**Searching crystals of space group Pmma for a target Young's modulus**

We search 13 crystals of space group Pmma for a Young's modulus of 182.7 GPa within 10.0 GPa, computing one candidate at a time with SevenNet-l3i5 in SevenNet.

Earlier calculations give the mean nearest-neighbour distance for every candidate. We collect these values in the following table.

```
candidate,mean nearest-neighbour distance (Å)
Fe2CoNi,2.462
WMoN2,2.188
CaScAl4,2.880
Ni2CuGe2,2.438
YScAl4,2.866
TaNbN2,2.225
NiCuSn2,2.558
MnCoTe2,2.583
HfRuSi2,2.542
CrFeTe2,2.718
GeSn,2.594
PtW,2.754
Sr2SiGeO6,2.015
```

For crystals of space group Pmma, previous calculations show that mean nearest-neighbour distance and Young's modulus mostly move in opposite directions. A larger mean nearest-neighbour distance thus points to a lower Young's modulus, and we choose accordingly. First you compute GeSn and get 39.3 GPa. Since the value falls short of the target, TaNbN2 comes next, with a smaller mean nearest-neighbour distance of 2.225 Å. It gives 415.3 GPa. Joining the last two results by a straight line, you expect the target at a mean nearest-neighbour distance of about 2.453 Å. You pick Fe2CoNi, at 2.462 Å, and get 185.7 GPa. That matches the target of 182.7 GPa, and the search ends after three runs.